Here the elastic constant C13 of SiC (P3m1) should come out at 60.04 GPa, within 0.90 GPa. The unknown is the biaxial strain in the (0001) plane. We search for it with PBEsol runs in Quantum ESPRESSO 7.5. Runs are only possible at -1.5, -0.75, 0, +0.75 and +1.5 %.

To begin, we take 0 %. This yields 55.28 GPa.

The result lies below the target, and one run gives no direction. So we also run at −1.5 %, which gives 64.95 GPa.

On a straight line through the last two results, the target lies at about −0.74 %. At −0.75 %, the nearest available setting, we get 60.01 GPa.

That is close enough to 60.04 GPa. The search stops after three runs.